## The density of WSiGe (Cm) versus the share of W replaced by Ta, and where it meets the target

The question is at which share of W replaced by Ta the density of WSiGe (Cm) reaches 11.089 g/cm³, within 0.040 g/cm³. I answered it with calculations using r2SCAN in the unnamed code. Settings other than 0, 25, 50, 75 and 100 % could not be run, so only those values are covered.

I began at 100 % and got 10.195 g/cm³. With the first run at the end of the range already too low, the search could only move one way. Running 75 % gave 10.419 g/cm³. Linearly, the last two runs point to about 0 %. I used 0 %, the nearest setting, and got 11.071 g/cm³. With that, the target is met within tolerance and no further runs are needed.

For reference, this table lists every run from the steps above, in order.

| share replaced (%) | density (g/cm³) |
|---|---|
| 100 | 10.195 |
| 75 | 10.419 |
| 0 | 11.071 |